## The shear modulus of crystals that contain selenium and a search for a target value

The question is which of 13 crystals that contain selenium has a shear modulus of 26 GPa, within 1 GPa. The shear modulus is calculated for one candidate at a time, with Stillinger-Weber in LAMMPS. The following table lists the volume per atom of the candidates. Each value is taken from earlier calculations.

| candidate | structure | volume per atom (Å³) |
|---|---|---|
| Hg10TeSe8S | Cm | 28.3 |
| Cd5HgSeS5 | P3m1 | 25.3 |
| Zn4Cd8Te4Se5S3 | P1 | 27.1 |
| Zn6Cd2Te2SeS5 | Cmm2 | 23.6 |
| Zn3CdTe2SeS | Cm | 26.0 |
| Hg3SeS2 | P31m | 26.1 |
| Zn4TeSe2S | I-42m | 23.5 |
| ZnCd3Te2Se2 | Cmm2 | 29.3 |
| Cd5Te4Se | I-4m2 | 32.7 |
| Zn3CdHg2Se6 | Cm | 25.2 |
| ZnCd4Te3Se2 | Imm2 | 30.2 |
| Cd4TeSe2S | Pm | 28.4 |
| ZnCd3Te2Se2 | P3m1 | 29.3 |

Earlier results for crystals that contain selenium show a pattern. Those with a larger volume per atom mostly have a lower shear modulus. This guides our choice among them. We start with Zn4TeSe2S. The calculation gives 33 GPa. Since the result is too high, the next candidate has a larger volume per atom. It is Zn4Cd8Te4Se5S3, whose volume per atom is 27.1 Å³. The calculation gives 29 GPa. A linear estimate suggests a volume per atom of about 29.8 Å³. No remaining candidate is closer to this than ZnCd4Te3Se2, at 30.2 Å³. The calculation gives 23 GPa. Drawing a straight line through the two latest results gives a volume per atom of about 28.6 Å³. The nearest candidate left is Cd4TeSe2S, with a volume per atom of 28.4 Å³. Its result is 29 GPa. This is above the target. A larger volume per atom should help. ZnCd3Te2Se2 (Cmm2) has a volume per atom of 29.3 Å³, and its result is 25 GPa. The value meets the target of 26 GPa. The search ends with this crystal.